# MoTeSe (P-3m1): finding the biaxial strain in the (0001) plane that gives the wanted volume per atom

At what biaxial strain in the (0001) plane does the volume per atom of MoTeSe (P-3m1) reach 20.380 Å³, within 0.060 Å³? We answer this with LDA calculations in GPAW 26.7.0. Keep the available settings in mind. They are -3.6, -2.4, -1.2 and 0 %, and nothing in between.

The first try is at 0 %, and it gives 21.468 Å³.

With the value too high, we look to what we know: stretching a crystal usually gives it more volume. This points to -1.2 %, which gives 21.088 Å³.

The linear estimate from the last two runs is about -3.4 %. The nearest setting is -3.6 %. There we get 20.343 Å³.

The search ends here, after three runs, since this result meets the target within the tolerance.